### Locating the target substitution energy in a screen of point defects in crystals that contain carbon

Which of 12 point defects in crystals that contain carbon has a substitution energy of 1.69 eV, within 0.20 eV? We calculate the substitution energy for one candidate at a time, with PET-OMat-S+D3(BJ) in UPET 0.3.1. For each candidate, the change in volume per atom from earlier calculations is listed below.

| candidate | crystal structure | defect | change in volume (%) |
|---|---|---|---|
| TiSiC2 | P3m1 | Al-doped, cell of 32 atoms | 1.03 |
| Ti2CO2 | I-4m2 | N-doped, cell of 25 atoms | -0.77 |
| SiC | P6_3mc | Al-doped, cell of 32 atoms | 1.13 |
| AgBC4N4 | P-43m | As-doped, cell of 40 atoms | 2.93 |
| K2CaC2O6 | R-3m | Ba-doped, cell of 44 atoms | -0.63 |
| GeC7 | P-43m | Si-doped, cell of 64 atoms | -0.49 |
| Si3GeC4 | P-43m | In-doped, cell of 32 atoms | 2.31 |
| HfSiC2 | P3m1 | Ga-doped, cell of 36 atoms | 1.05 |
| Zr3Si5C8 | P-4 | P-doped, cell of 32 atoms | -0.58 |
| Al2CS | P3m1 | Ga-doped, cell of 36 atoms | 0.15 |
| SiPbC2 | R3m | Bi-doped, −1% biaxial strain in the (0001) plane, cell of 28 atoms | 0.27 |
| ZnCN2 | I-42d | Cd-doped, cell of 48 atoms | 2.06 |

Among point defects in crystals that contain carbon, a larger change in volume per atom has mostly gone with a higher substitution energy in earlier results, and the choice follows this.

Starting with Al-doped TiSiC2, we obtain a substitution energy of 1.25 eV. Too low. We move to a larger change in volume per atom and take Al-doped SiC (1.13 %), which gives 1.63 eV. With the target, 1.69 eV, met, this is the crystal sought. The search ends after two runs.